## Search over biaxial strain in the (100) plane for a chosen density of states near the Fermi level of HfIrRu2O8 (Pmmm)

At which biaxial strain in the (100) plane does the density of states near the Fermi level of HfIrRu2O8 (Pmmm) reach 0.567 states/eV per atom, within 0.005 states/eV per atom? I answer this with PBEsol calculations in CP2K 2026.2. I took the structures from an earlier relaxation with PBE. The workflow only runs at a fixed set of settings, so I can choose among 0, +1.5, +3 and +4.5 % and no other values.

I start at +1.5 %, which gives 0.596 states/eV per atom. Too high so far. I need a second point to see the direction, and the run at +3 % gives 0.631 states/eV per atom. A straight line through the last two runs reaches the target at about +0.3 %. The nearest available setting is 0 %, which gives 0.564 states/eV per atom. With that, the target is met and no further runs are needed.